### Searching crystals of three elements for a target transverse speed of sound

Which of 10 crystals of three elements has a transverse speed of sound of 3.29 km/s, within 0.05 km/s? The transverse speed of sound is calculated for one candidate at a time with HSE06 in the unnamed plane-wave code.

Earlier calculations give the mean nearest-neighbour distance of each candidate:

<table>
<tr><th>candidate</th><th>structure</th><th>mean nearest-neighbour distance (Å)</th></tr>
<tr><td>Y3MgN</td><td>Pm-3m</td><td>2.64</td></tr>
<tr><td>CuScO2</td><td>R-3m</td><td>1.90</td></tr>
<tr><td>BaMgSi3</td><td>I-4m2</td><td>2.81</td></tr>
<tr><td>AlGa2Co2</td><td>P-3m1</td><td>2.40</td></tr>
<tr><td>Zr3C2N</td><td>I4/mmm</td><td>2.31</td></tr>
<tr><td>In4CoPd</td><td>P4/mmm</td><td>2.68</td></tr>
<tr><td>SrPbO3</td><td>cubic perovskite</td><td>2.28</td></tr>
<tr><td>CdPbSe2</td><td>P4/mmm</td><td>2.97</td></tr>
<tr><td>MgZnS2</td><td>P3m1</td><td>2.38</td></tr>
<tr><td>Ti3Co4Cu</td><td>R-3m</td><td>2.43</td></tr>
</table>

Earlier calculations on crystals of three elements show mean nearest-neighbour distances and transverse speeds of sound mostly moving in opposite directions: a larger mean nearest-neighbour distance tends to come with a lower transverse speed of sound. The search relies on this.

1. The search starts with AlGa2Co2, which yields 3.22 km/s.
2. To raise the value, the next choice has a smaller mean nearest-neighbour distance: MgZnS2, with 2.38 Å, giving 2.92 km/s.
3. The result for MgZnS2 moved away from the target, against the rule of thumb, so the mean nearest-neighbour distance is not all that counts. The search continues. Since the value falls short of the target, we pick SrPbO3, with a smaller mean nearest-neighbour distance of 2.28 Å. Its result is 3.06 km/s.
4. The last result is below the target, so CuScO2 follows, whose mean nearest-neighbour distance of 1.90 Å is smaller. It yields 3.32 km/s.

This is the crystal the search was looking for. It took four runs.